### Search among crystals of space group Imm2 for a crystal with the wanted minimum direct gap

This search goes through 11 crystals of space group Imm2 one at a time, calculating the minimum direct gap with PBEsol in VASP, until one reaches 2.33 eV within 0.10 eV.

The volume per atom of each candidate is known from earlier calculations:

```
candidate  volume per atom (Å³)
Zn2BeSeS2                18.370
Mg2SnH2O5                13.864
Be4PbSe4S                19.475
LaScAl2O6                10.210
Si4SnC5                  11.299
AlIn2Sb3                 32.706
K4HfCO6                  17.422
Al4GaP4N                 18.169
HfSi2SnO8                10.086
Sr6GeCO2                 23.544
AlB2As3                  16.406
```

Earlier results for crystals of space group Imm2 show that those with a larger volume per atom mostly have a smaller minimum direct gap, which guides the choice here.

The first candidate is Be4PbSe4S, and its minimum direct gap comes out as 0.93 eV. As the result is below the target, the next candidate should have a smaller volume per atom. Mg2SnH2O5, at 13.864 Å³, comes out at 2.29 eV. This crystal meets the target of 2.33 eV, so no further candidates need checking.